Finding the strain along [1-100] under uniaxial stress that gives MgHgTeSe (R3m) a desired mean nearest-neighbour distance

Using MACE 0.3.16 with MACE-MPA-0, we looked for the strain along [1-100] under uniaxial stress at which MgHgTeSe (R3m) attains a mean nearest-neighbour distance of 2.732 Å, accepting results within 0.001 Å. Runs are available at -4.5, -3, -1.5 and 0 % and at no other settings.

Our first calculation was done at 0 %. It yields 2.743 Å.

The value so far is too high. Since stretching a crystal usually moves its atoms apart, the next run moved to -3 %, which gave 2.722 Å.

A straight line through the last two runs reaches the target at about -1.6 %. The nearest available setting is -1.5 %, which gives 2.732 Å.

This meets the target of 2.732 Å within the tolerance, which concludes the search.

For reference, every run discussed so far is collected below in the order it was made.

| strain (%) | mean nearest-neighbour distance (Å) |
|---|---|
| 0 | 2.743 |
| -3 | 2.722 |
| -1.5 | 2.732 |